PBEsol calculations in VASP 6.6.1 are used to find the thickness of a film with (11-20) faces at which the mean nearest-neighbour distance of ScB2 (P6/mmm) equals 1.959 Å to within 0.002 Å. Runs are available at 6.3, 7.8, 9.4 and 10.9 Å and at no other settings.

The first run, at 10.9 Å, gives 1.979 Å.

With the first run at a limit of the range and its value too high, the remaining choices all lie on one side. The run at 9.4 Å yields 1.974 Å.

The last step went the right way but not far enough, so the next run is at 7.8 Å, further on. It gives 1.960 Å.

This is within the tolerance, so the search is complete.

The table below lists every run described above, in the order in which it was made.

```
thickness (Å)	mean nearest-neighbour distance (Å)
10.9	1.979
9.4	1.974
7.8	1.960
```